# V2GaC (P6_3/mmc): density against biaxial strain in the (0001) plane

Runs in the unnamed plane-wave code with PBEsol are used to find the biaxial strain in the (0001) plane at which the density of V2GaC (P6_3/mmc) comes to 6.50 g/cm³, to within 0.01 g/cm³. The choice is restricted to -1, 0, +1 and +2 %.

A first run is made at 0 %. It gives 6.58 g/cm³. So far the result is too high. It is known that stretching a crystal usually lowers its density. The search therefore moves to +1 %, which gives 6.50 g/cm³. This is close enough: 6.50 g/cm³ at +1 %. Two runs were needed.